For ZrW2 (cubic Laves), the question is which biaxial strain in the (001) plane brings the volume per atom to 18.722 Å³ within 0.030 Å³. Calculations with PBE in GPAW 26.7.0 were used to find out. Because the available runs cover just 0, +0.75, +1.5 and +2.25 %, the question can only be answered to the resolution of these settings.

The search began with a run at 0 %, giving 18.644 Å³. It is known that stretching a crystal usually gives it more volume. As the result up to this point was too low, this pointed towards +0.75 %, which gave 18.779 Å³. None of the available settings met the tolerance. The target, 18.722 Å³, lies between the results for 0 % and +0.75 %, two neighbouring settings, and +0.75 % comes closest with 18.779 Å³. Drawing a straight line between the two results gives an estimate of about +0.43 % for the target.